The question: which of 11 crystals of three elements has an effective hole mass of 0.645 mₑ, within 0.030 mₑ? We calculate the effective hole mass with PBEsol+D3(BJ) in GPAW, one candidate at a time. The crystal structures had been relaxed beforehand, using PBE+D3(BJ).

We start from known values. Earlier calculations give the following band gaps:

```json
[
  {"candidate": "Ga3Se2S (Cm)", "band gap (eV)": 0.9},
  {"candidate": "SbAsI6 (R3)", "band gap (eV)": 1.8},
  {"candidate": "ZnSnO2 (P4/nmm)", "band gap (eV)": 1.2},
  {"candidate": "In3Se2S (Cm)", "band gap (eV)": 0.3},
  {"candidate": "Sn4Se3S5 (P3m1)", "band gap (eV)": 0.5},
  {"candidate": "Ga3InS4 (P3m1)", "band gap (eV)": 1.1},
  {"candidate": "Li4I3Cl (P3m1)", "band gap (eV)": 4.2},
  {"candidate": "ZnSiN2 (R3m)", "band gap (eV)": 0.7},
  {"candidate": "MgHgI4 (P2_1/m)", "band gap (eV)": 1.6},
  {"candidate": "Sn3SeS5 (P3m1)", "band gap (eV)": 0.7},
  {"candidate": "Sn2SeS3 (P3m1)", "band gap (eV)": 0.5}
]
```

For crystals of three elements, earlier results suggest a simple rule: a larger band gap mostly means a larger effective hole mass. We follow it here. First up is ZnSiN2, with an effective hole mass of 0.573 mₑ. That is too low, so next we take a crystal with a larger band gap: Ga3Se2S, whose band gap is 0.9 eV. It gives 0.251 mₑ. Contrary to the tendency, the result for Ga3Se2S moves away from the target. Other factors besides the band gap matter, and we go on. Since the result is below the target, we pick SbAsI6, with a larger band gap of 1.8 eV. Result: 0.933 mₑ. A linear estimate from the last two results points to a band gap of roughly 1.4 eV. The closest remaining candidate is ZnSnO2, at 1.2 eV, which gives 0.643 mₑ. So this is the crystal we wanted, and the search ends here.